This section describes a search for the thickness of a film with (001) faces at which the calculated density of states near the Fermi level of TiNiSi (Pnma) equals 1.18 states/eV per atom within 0.02 states/eV per atom. All runs used PBE as implemented in VASP 6.6.1. Runs are available at 3.5, 7, 10.5 and 14.1 Å and at no other settings.

The first run, at 14.1 Å, gives 0.70 states/eV per atom. Since the first run was made at an extreme setting and the value obtained was too low, the remaining settings all lie on one side. Of these, 10.5 Å is the next, and it gives 0.83 states/eV per atom. The previous step fell short of the target while moving the right way. The next setting, 7 Å, gives 1.04 states/eV per atom. The last step went in the right direction but not far enough, so the next run was made further on, at 3.5 Å. It gives 1.17 states/eV per atom. This lies within the tolerance, and the search ends here.

The table below lists all the calculations described above in the order in which they were carried out.

<table>
<tr><th>thickness (Å)</th><th>DOS within 0.2 eV of the Fermi level (states/eV per atom)</th></tr>
<tr><td>14.1</td><td>0.70</td></tr>
<tr><td>10.5</td><td>0.83</td></tr>
<tr><td>7</td><td>1.04</td></tr>
<tr><td>3.5</td><td>1.17</td></tr>
</table>